### A search among films with (010) faces for a specified ionisation energy

This brief records a search among 8 films with (010) faces for an ionisation energy of 5.801 eV (tolerance 0.090 eV). Each candidate is calculated in turn with the unnamed code at the PBE level.

Previous calculations give the following band gaps for the candidates.

```
candidate       crystal structure    film  band gap (eV)
SiO2(010)                  Pna2_1   7.1 Å           3.59
K2NaAlAs2(010)               Ibam  15.1 Å           0.75
Ga3As2P(010)                 Imm2   6.0 Å           0.46
Na3ScCl6(010)              P2_1/c   3.6 Å           2.27
Ag2S(010)                    Cmcm   7.4 Å           1.85
Ga2InAs3(010)                Imm2   6.2 Å           0.24
Ca2PbO4(010)                 Pbam   5.0 Å           1.77
Ge2Sb2Te5(010)                 Cm   6.1 Å           0.75
```

For films with (010) faces, previous results indicate that the ionisation energy is mostly higher where the band gap is larger. The choice of candidates is guided accordingly. Calculation begins with Ge2Sb2Te5(010), which gives 4.537 eV. Being too low, the last result points to a larger band gap. Ag2S(010), with 1.85 eV, is calculated next and gives 5.641 eV. Since the value falls short of the target, the next candidate has a larger band gap. This is Na3ScCl6(010) (2.27 eV), which yields 6.717 eV. The search is concluded without success. On the evidence so far, and following the rule that directed the search, a band gap between 1.85 eV and 2.27 eV would be required. No candidate yet untried lies in that interval. The result nearest to it was 5.641 eV, obtained for Ag2S(010).